This page records a search among 11 crystals that contain silicon for a bulk modulus of 146.63 GPa, within 7.00 GPa. Each candidate is calculated in turn with rigid-ion Morse in LAMMPS 22 Jul 2025. From earlier calculations, the following values of mean nearest-neighbour distance are available for the candidates:

| candidate | structure | mean nearest-neighbour distance (Å) |
|---|---|---|
| Mg4ZrSiO8 | C2/m | 1.924 |
| SiGe2SnO8 | C2/c | 1.856 |
| SiO2 | P6_222 | 1.601 |
| Mg4SiGe2SnO12 | P1 | 1.812 |
| Zn2SiSnO6 | R-3 | 1.846 |
| TiSiO4 | F-43m | 1.639 |
| SiGe2SnO8 | Pmmm | 1.873 |
| Mg2ZnSiO5 | Cmme | 1.794 |
| ZrSi2SnO8 | Cm | 1.693 |
| SrNiSi2O6 | C2/c | 1.726 |
| TiSiO4 | P2 | 1.650 |

The candidates were chosen with the help of a trend seen in earlier results for crystals that contain silicon: where the mean nearest-neighbour distance is larger, the bulk modulus is mostly higher as well.

1. SiGe2SnO8 (C2/c) is calculated first, and its bulk modulus comes out as 271.32 GPa.
2. Since the value is too high, a smaller mean nearest-neighbour distance is looked for. ZrSi2SnO8 (1.693 Å) is chosen and gives 85.02 GPa.
3. The linear estimate from the last two results is a mean nearest-neighbour distance of about 1.747 Å. The remaining candidate nearest to that is SrNiSi2O6, at 1.726 Å, and it gave 112.02 GPa.
4. Following a straight line through the last two results, a mean nearest-neighbour distance of about 1.768 Å should fit. Mg2ZnSiO5, with 1.794 Å, is the nearest remaining and gives 149.60 GPa.

The target of 146.63 GPa is met within the tolerance, so this crystal is the one that was looked for.